**Point defects in crystals that contain tungsten: selection of a crystal with a given substitution energy**

The aim is to identify which of 9 point defects in crystals that contain tungsten has a substitution energy of 2.35 eV, within 0.10 eV. The substitution energy is calculated for one candidate at a time with r2SCAN+SOC in the unnamed plane-wave code.

Earlier calculations provide the distance to the site's neighbours for every candidate, as shown below.

\begin{tabular}{lrrr}
\hline
candidate & crystal structure & defect & mean distance to neighbours (Å) \\
\hline
W2MoSi6 & C222 & V-doped, cell of 36 atoms & 2.57 \\
WN & WC type & Cd-doped, cell of 36 atoms & 2.34 \\
WMoO6 & P4cc & Ta-doped, cell of 32 atoms & 1.92 \\
WSi2 & I4/mmm & Nb-doped, cell of 48 atoms & 2.68 \\
Ti3WC4 & R-3m & Hf-doped, cell of 32 atoms & 2.23 \\
W2B & I4/mcm & Ga-doped, cell of 24 atoms & 2.48 \\
W & bcc & Y-doped, cell of 32 atoms & 2.83 \\
Ta15W & Pm-3m & Zr-doped, cell of 32 atoms & 2.94 \\
WSi4C5 & R3m & V-doped, cell of 40 atoms & 1.97 \\
\hline
\end{tabular}

Earlier results for point defects in crystals that contain tungsten show that those with a larger distance to the site's neighbours mostly have a higher substitution energy. This is used to guide the choice of candidates.

1. The search begins with Ta-doped WMoO6, giving −1.19 eV.
2. As the last result is too low, Y-doped W, with a larger distance to the site's neighbours (2.83 Å), was calculated next and gave 2.36 eV.

The target of 2.35 eV is thereby met within the tolerance, and this crystal is identified as the one sought.